Which of the single layers has the required net spin moment per atom

Our task is to find, among 9 single layers, a crystal whose net spin moment per atom equals 0.178 μB within 0.030 μB. Calculations with RPBE in SIESTA 5.4.2 are carried out for one candidate at a time.

We begin from the values of mean nearest-neighbour distance found in earlier calculations, which are given for each candidate in the table.

| candidate | mean nearest-neighbour distance (Å) |
|---|---|
| CrBr3 | 2.554 |
| CrRe2MoO12 | 1.790 |
| CrI3 | 2.790 |
| TiTaS4 | 2.482 |
| CrCl3 | 2.387 |
| TiVO4 | 1.968 |
| CoCl2 | 2.478 |
| CrReO6 | 1.772 |
| VW2Se2S4 | 2.443 |

The choice is guided by a tendency seen in earlier results for single layers: a larger mean nearest-neighbour distance mostly goes with a larger net spin moment per atom.

The search starts at CrRe2MoO12, whose calculated net spin moment per atom is 0.061 μB. This is too low, so a crystal with a larger mean nearest-neighbour distance is taken next: TiVO4, with a mean nearest-neighbour distance of 1.968 Å. It gives 0.167 μB. This meets the requirement, and the search is complete after two runs.